Question: at which pressure does the lattice parameter c of Al7NiPt2Ru4 (P4mm) reach 20.3361 Å, within 0.0090 Å? Calculations with r2SCAN in VASP answer it. Runs can be made only at 0, 2, 4 and 6 GPa. Settings in between cannot be run.

A first calculation at 0 GPa yields 20.4562 Å. Because pressure usually shortens the lattice parameters and the current value is too high, the next setting to try is 2 GPa. This yields 20.3968 Å. Draw a straight line through the last two results. It meets the target at roughly 4.0 GPa. Next run: 4 GPa, giving 20.3400 Å. The result is close enough to the target 20.3361 Å. No further run is needed.